Dependence of the lattice parameter a of TiSnPb2O6 (P4/mmm) on the pressure

This section determines the pressure that brings the lattice parameter a of TiSnPb2O6 (P4/mmm) to 3.99 Å, to within 0.01 Å, using PBE as implemented in CP2K. Calculations are available only at the settings 0, 3, 6 and 12 GPa.

The first run, at 3 GPa, gives 4.05 Å. The value so far is too high. Since pressure usually shortens the lattice parameters, the next run used 12 GPa, which gave 3.99 Å. This meets the target of 3.99 Å within the tolerance, and the search concludes after two runs.